Target: a mean nearest-neighbour distance of 2.515 Å ± 0.002 Å for WSnSe2S2 (P2/m). Runs with optB88-vdW in SIESTA vary the pressure until the target is met. Runs are possible only at 0, 1, 2 and 4 GPa.

Starting at 0 GPa, the calculation returns 2.530 Å. Because pressure usually brings the atoms closer together, a value that is too high calls for a step toward 1 GPa. That run yields 2.524 Å. The last two runs, joined by a straight line, point to about 2.5 GPa. The next run, at 2 GPa, the nearest available setting, gives 2.519 Å. The change points the right way but falls short. We continue to 4 GPa and get 2.509 Å. The target, 2.515 Å, falls between two neighbouring settings, 2 GPa and 4 GPa. Neither result lies within the tolerance, so no setting fits. 2 GPa comes nearest with 2.519 Å. By linear interpolation, the target corresponds to about 2.8 GPa.